# Matching a target density within crystals that contain tantalum

Which of 10 crystals that contain tantalum has a density of 7.32 g/cm³, within 0.30 g/cm³? The density is calculated for one candidate at a time with BEEF-vdW in VASP 6.6.1.

The table below gives the mean atomic mass of every candidate, which is known in advance.

| candidate | structure | mean atomic mass (u) |
|---|---|---|
| Ta3Cr5 | P4/mmm | 100.4 |
| TaWSi4 | P4/mmm | 79.5 |
| TiTaAlC | P6_3mc | 67.0 |
| ZrTaVN3 | P-6 | 60.9 |
| Ta3VC4 | Pm-3m | 80.2 |
| ZrTa4 | I4/m | 163.0 |
| ZrTa3Si2 | Fmm2 | 115.0 |
| Lu2TaN3O | Immm | 84.1 |
| Ta3Co2Cu | P4/mmm | 120.7 |
| ScTaSn2O6 | Fm-3m | 55.9 |

The choice is guided by a trend seen in earlier results for crystals that contain tantalum: those with a higher mean atomic mass mostly show a higher density. For the first candidate, Ta3Co2Cu, the result is 13.73 g/cm³. Too high, so ScTaSn2O6 is tried next, with a lower mean atomic mass of 55.9 u. Its result is 6.75 g/cm³. A straight line through the last two results puts the target at a mean atomic mass of about 61.2 u. Among the crystals left, ZrTaVN3 comes nearest, at 60.9 u, and gives 8.98 g/cm³. The search ended without a match. Judging by the results so far and the rule that guided the search, the wanted crystal should have a mean atomic mass between 55.9 u and 60.9 u, but none of the untried candidates falls in that range. The closest result was that of ScTaSn2O6, at 6.75 g/cm³.